# Finding a set minimum optical phonon frequency among crystals of space group P3m1

Target: a minimum optical phonon frequency of 69.98 cm⁻¹, within 5.00 cm⁻¹. Candidates: 13 crystals of space group P3m1. Each is calculated in turn with PBEsol in Quantum ESPRESSO. Known mean nearest-neighbour distance, taken from earlier calculations, per candidate:

```
candidate  mean nearest-neighbour distance (Å)
ZrNbCN                                   2.228
MgGeN2                                   1.876
AlGa2P3                                  2.356
Al4Sb3As                                 2.585
LaYS3                                    2.761
Ga2InP3                                  2.379
ZnBeCdTe3                                2.562
MgZnTe2                                  2.671
CaZnSe2                                  2.530
NaLi5P2                                  2.512
Hg3TeS2                                  2.584
SrGaSnH                                  2.173
CaMgTe2                                  2.846
```

For crystals of space group P3m1, earlier results indicate that the minimum optical phonon frequency is mostly lower where the mean nearest-neighbour distance is larger. The search uses this to decide which candidate to try. Run 1 is CaZnSe2. Its minimum optical phonon frequency comes out as 32.74 cm⁻¹. Below the target. A smaller mean nearest-neighbour distance is needed, so AlGa2P3 comes next, with 2.356 Å. Its result is 72.54 cm⁻¹. This crystal meets the target. Done.